The search ran over 11 crystals of space group R-3c, looking for a minimum direct gap of 3.770 eV within 0.200 eV. Candidates were calculated one after another with r2SCAN in VASP. We did not relax the structures in these runs. That had been done beforehand with PBEsol.

For every candidate the mean atomic mass was on hand from the start, listed in the table below.

```
candidate  mean atomic mass (u)
AlH3                          8
PtPb4O6                     102
YScO3                        36
ZnCO3                        25
ZrPb4O6                      92
MgTiO3                       24
Ba4PtO6                      76
Rh2O3                        51
NaNO3                        17
AlGaO3                       29
Zn3AuSbO6                    56
```

Earlier work on crystals of space group R-3c had shown that a higher mean atomic mass mostly meant a smaller minimum direct gap, so we chose accordingly.

We started with ZrPb4O6, which gave 1.881 eV. Since the result was below the target, we moved to a lower mean atomic mass and took Zn3AuSbO6 (56 u), which gave 0.374 eV. Zn3AuSbO6 broke the rule of thumb and moved away from the target, so more than mean atomic mass was at play. The search went on. Since the result was below the target, we moved to a lower mean atomic mass and took NaNO3 (17 u), which gave 3.816 eV. So this crystal was the one, and the search ended.